This section records a search for the pressure at which the maximum zone-centre phonon frequency without LO shift of Y (hcp) equals 131 cm⁻¹ to within 1 cm⁻¹. All runs used PET-OMAD-S in UPET 0.3.1. The answer has to come from runs at 0, 1, 2 and 4 GPa, as I cannot run at any other setting.

A first calculation at 0 GPa gives 122 cm⁻¹.

The first run was at an extreme setting and gave a value that was too low. Only settings on one side of it remain, so I continued with 1 GPa, which gives 126 cm⁻¹.

The linear estimate from the last two runs is about 2.2 GPa. I used 2 GPa, the nearest setting available, and it gives 131 cm⁻¹.

The run at 2 GPa gives 131 cm⁻¹ and meets the target of 131 cm⁻¹, after three runs.

All runs are collected in the following table in the order in which they were carried out.

| pressure (GPa) | max. phonon at Γ, no LO shift (cm⁻¹) |
|---|---|
| 0 | 122 |
| 1 | 126 |
| 2 | 131 |